Which of 11 crystals of four elements has a formation energy of -2.91 eV/atom, within 0.10 eV/atom? We calculate the formation energy for one candidate at a time with r2SCAN in VASP. The following table gives the mean nearest-neighbour distance of the candidates, taken from earlier calculations.

```
candidate             mean nearest-neighbour distance (Å)
TaCuRhRu (P4mm)                                      2.63
Cs2GeSnCl6 (Pm)                                      2.64
Sr2TaGaO6 (I4/m)                                     2.12
AlIn3Sb2As2 (C2)                                     2.60
Al2Ga5As4P3 (R3m)                                    2.40
Mg2ZnCdO4 (Pmm2)                                     2.12
Sr2TiCrO6 (Fm-3m)                                    2.08
Th3AlGa2Rh3 (Amm2)                                   2.78
MgTi2ZnO6 (R3)                                       1.91
Sr2CdSi2O7 (P-42_1m)                                 1.82
Ga3InSb2P2 (R3m)                                     2.48
```

The search is guided by earlier results for crystals of four elements: where the mean nearest-neighbour distance is larger, the formation energy is mostly higher too.

The search begins with TaCuRhRu, which gives -0.33 eV/atom. The result exceeds the target. We pick a crystal with a smaller mean nearest-neighbour distance, MgTi2ZnO6 at 1.91 Å, and obtain -2.99 eV/atom. The search ends with this crystal, which meets the target after two runs.